Using HSE06@PBE in GPAW, runs at several settings of biaxial strain in the (0001) plane are made until the minimum direct gap of GaAlN2 (P3m1) lies within 0.009 eV of 3.411 eV. All structures come from an earlier relaxation with PBE, a different method. Only the following settings are available: -1, 0, +1 and +2 %.

A first calculation at 0 % yields 3.544 eV.
Too high so far. A second run at +2 %, needed to see the direction, gives 3.407 eV.
That result is close enough to the target of 3.411 eV, and the search stops after two runs.